At which share of Pb replaced by Ba does the density of PbO (Pbcm) reach 7.84 g/cm³, within 0.20 g/cm³? I answer this question with calculations using SevenNet-l3i5+D3(BJ) in SevenNet 0.13.0. Calculations are available only at the following settings: 0, 25, 50, 75 and 100 %.

A first calculation at 75 % yields 6.77 g/cm³. The result falls short of the target. To learn which way to proceed, I ran a second calculation at 100 %, with the result 5.90 g/cm³. The straight line through the previous two results meets the target near 44 %. I chose 50 % as the closest setting and obtained 7.74 g/cm³. The result falls within the tolerance, and three runs were enough to reach it.